Search over 11 crystals that contain germanium for a transverse speed of sound of 3.168 km/s, to within 0.070 km/s. Calculations: PBEsol in Quantum ESPRESSO, one crystal at a time. From previous calculations, the volume per atom of each candidate is as follows.

```
candidate,structure,volume per atom (Å³)
ZrSiGeSnO8,I-4m2,11.282
NaTlGeF6,F-43m,15.879
ZrGeO4,I-4m2,12.449
GeO2,P4_12_12,14.856
MgGa2GeN4,I-4,11.536
ZrGeC2,P3m1,14.082
GeSnO4,I-4m2,12.160
Ni3Ge,Cu3Au type,10.931
Ca3GeSe4,Pm-3m,24.505
SiGeO4,I4_1md,8.641
HfGeN2,P4/mmm,11.484
```

Earlier results for crystals that contain germanium show that those with a larger volume per atom mostly have a lower transverse speed of sound. Used this to choose the next candidate.

1. For SiGeO4, taken first, the calculated transverse speed of sound is 5.534 km/s.
2. That is above the target. Moved to a larger volume per atom with GeO2, at 14.856 Å³. Result: 2.452 km/s.
3. The last two results, joined by a straight line, meet the target at a volume per atom of about 13.412 Å³. Of the remaining crystals, ZrGeC2 (14.082 Å³) is closest. It gives 3.120 km/s.

Target reached: ZrGeC2 gives 3.120 km/s. Done in three runs.